**Screening crystals that contain beryllium for a target elastic constant C33**

This search targets an elastic constant C33 of 44.74 GPa, within 5.00 GPa, among 14 crystals that contain beryllium. Each candidate is calculated separately with PET-MAD-S 1.6 in UPET.

Below, each candidate is given with its formation energy from prior calculations.

| candidate | structure | formation energy (eV/atom) |
|---|---|---|
| CaBe2N2 | P-3m1 | -1.20 |
| HfBeAg2S4 | I-42m | -0.91 |
| Zn2BeSeS2 | P3m1 | -0.98 |
| LiBeSb | P6_3/mmc | -0.26 |
| LiBe2GePb | P4/nmm | 0.18 |
| BeSn2PbAs4 | I-4 | -0.02 |
| Zn3BeSeS3 | R3m | -0.99 |
| Na2Be2SbAs | P-6m2 | -0.38 |
| Mg2Zn3BeTe6 | P3m1 | -0.70 |
| MgBeHg2Te4 | P3m1 | -0.43 |
| LiBeAs | P6_3/mmc | -0.54 |
| BeAg2SnS4 | I-4 | -0.58 |
| LiBeBi | P6_3/mmc | -0.04 |
| Be2Cd2HgSe5 | P3m1 | -0.61 |

Earlier results for crystals that contain beryllium show that a higher formation energy mostly goes with a lower elastic constant C33, which guides the choice of candidates.

1. For HfBeAg2S4, the first candidate, the elastic constant C33 comes out as 82.39 GPa.
2. Too high: the next candidate needs a higher formation energy. Be2Cd2HgSe5, at -0.61 eV/atom, yields 127.33 GPa.
3. Be2Cd2HgSe5 departs from the rule of thumb, as its result lies further from the target. Factors beyond formation energy play a role. To lower the result, the search moves to a higher formation energy with LiBeSb (-0.26 eV/atom), which gives 45.03 GPa.

With the target of 44.74 GPa met, this crystal is the one sought, found after three runs.